For Si3GeO8 (C2/m), we look for the strain along [001] under uniaxial stress that gives a minimum direct gap of 3.680 eV, to within 0.004 eV. Each run is a PBEsol calculation in GPAW 26.7.0. The choice is restricted to -1, 0, +1 and +2 %, since these are the only settings at which a run can be made.

At 0 %, the starting point, the result is 3.706 eV.

The value is too high, but from one run we cannot tell the direction. So we try -1 %, which gives 3.747 eV.

The last two points, joined by a straight line, reach the target at about +0.6 %. At +1 %, the nearest setting, the result is 3.681 eV.

This result lies within the tolerance, which completes the search.

All of these runs are gathered in the table that follows, listed in the order in which they were done.

```
strain (%)  minimum direct gap (eV)
0                             3.706
-1                            3.747
1                             3.681
```